Which of 11 crystals that contain titanium has a maximum zone-centre phonon frequency without LO shift of 385.2 cm⁻¹, within 10.0 cm⁻¹? We calculate the maximum zone-centre phonon frequency without LO shift one candidate at a time with PET-MAD-S 1.6 in UPET 0.3.1. From earlier calculations we already know the mean nearest-neighbour distance of every candidate. The table collects these values.

| candidate | mean nearest-neighbour distance (Å) |
|---|---|
| HfTiIr2Si4 (Pm) | 2.415 |
| ZrTiO4 (P-4m2) | 1.980 |
| TiTa2NbAl12 (Pmmm) | 2.707 |
| Ti3S4 (P6_3/m) | 2.427 |
| TiAg (P4/nmm) | 2.849 |
| Ti2NbRu4W (Pmmm) | 2.658 |
| ZrTi4N5 (I4/mmm) | 2.098 |
| Ti2NbVN4 (Cmmm) | 2.100 |
| HfTiN2 (P4/mmm) | 2.204 |
| Na2TiCl6 (Fm-3m) | 2.572 |
| TiWGe2 (P4mm) | 2.665 |

To choose candidates, we use a trend from earlier results: among crystals that contain titanium, a larger mean nearest-neighbour distance mostly comes with a lower maximum zone-centre phonon frequency without LO shift.

1. The first candidate is Ti2NbVN4, and its maximum zone-centre phonon frequency without LO shift comes out as 595.5 cm⁻¹.
2. That is too high, so we take a crystal with a larger mean nearest-neighbour distance: Na2TiCl6, with 2.572 Å. It gives 344.0 cm⁻¹.
3. A straight line through the last two results places the target at a mean nearest-neighbour distance of about 2.495 Å. Among the remaining candidates, Ti3S4 comes nearest, with 2.427 Å, and gives 391.6 cm⁻¹.

That matches the target 385.2 cm⁻¹ within the tolerance, and the search stops at this crystal after three runs.